This search looks for the biaxial strain in the (001) plane that gives CoNi4Si10 (Immm) a strain normal to the plane of -1.831 %, within 0.200 %. All runs use PBEsol in VASP. Only a fixed set of settings is available for runs, namely -2.4, -1.2, +1.2 and +2.4 %.

Starting at -1.2 %, we get 0.964 %.

The value so far is too high. Since a crystal that is stretched in a plane usually gets thinner across it, the next setting to try is +1.2 %, and it gives -0.912 %.

The last two runs, joined by a straight line, point to about +2.4 %. So we take +2.4 %, the closest available setting, which gives -1.882 %.

The target of -1.831 % is met within the tolerance, and the search ends here.